A target minimum direct gap among films with (100) faces

To find which of 14 films with (100) faces has a minimum direct gap of 5.057 eV within 0.100 eV, we run PBEsol calculations in VASP, one candidate at a time. For reference, the following table lists the mean nearest-neighbour distance of each candidate, taken from earlier calculations.

\begin{tabular}{lrrr}
\hline
candidate & crystal structure & film & mean nearest-neighbour distance (Å) \\
\hline
Li2CN2(100) & I4/mmm & 7.3 Å & 1.5401 \\
MgZn2Te2Se(100) & Imm2 & 6.4 Å & 2.5299 \\
Sr2ZrTiO6(100) & I4/m & 5.6 Å & 2.0066 \\
SnPb2TeSe2(100) & Immm & 8.7 Å & 2.8582 \\
CaLi2SiO4(100) & I-42m & 7.6 Å & 1.7888 \\
GaAlAs2(100) & Pmn2\_1 & 6.0 Å & 2.4464 \\
Sr2MgWO6(100) & I4/m & 8.3 Å & 1.9851 \\
Ga3In2As4P(100) & I-4m2 & 8.2 Å & 2.4683 \\
Bi2Se3(100) & Pnma & 17.5 Å & 2.7807 \\
Ga5As2P3(100) & C2 & 4.4 Å & 2.5229 \\
CdCu2GeSe4(100) & I-42m & 14.3 Å & 2.3715 \\
CuAgS(100) & Cmcm & 3.9 Å & 2.2169 \\
LiSbTe2(100) & P-42\_1m & 7.3 Å & 2.7403 \\
MgSiO3(100) & C2/m & 6.2 Å & 1.7174 \\
\hline
\end{tabular}

Earlier results for films with (100) faces show that those with a larger mean nearest-neighbour distance mostly have a smaller minimum direct gap, which helps guide the choice here.

The first candidate is Sr2ZrTiO6(100), with a minimum direct gap of 3.606 eV.

Since the result is below the target, the next candidate should have a smaller mean nearest-neighbour distance. We pick MgSiO3(100) (1.7174 Å), which gives 5.027 eV.

That settles it: this is the crystal the search set out to find.